Calculations with PBEsol in the unnamed code are used to find out which strain along [0001] under uniaxial stress brings the density of ScInN2 (R-3m) to 6.750 g/cm³, to within 0.008 g/cm³. No settings other than -4.5, -3, -1.5 and 0 % can be used in the calculations.

The value at 0 %, the first setting tried, is 6.582 g/cm³. The current result is too low. From physics it is known that stretching a crystal usually lowers its density. Following this, the next run used -3 % and gave 6.696 g/cm³. A linear estimate from the last two runs gives about -4.4 %. The next run is therefore made at -4.5 %, the nearest available setting, and gives 6.752 g/cm³. The result is within the tolerance, so the search is complete after three runs.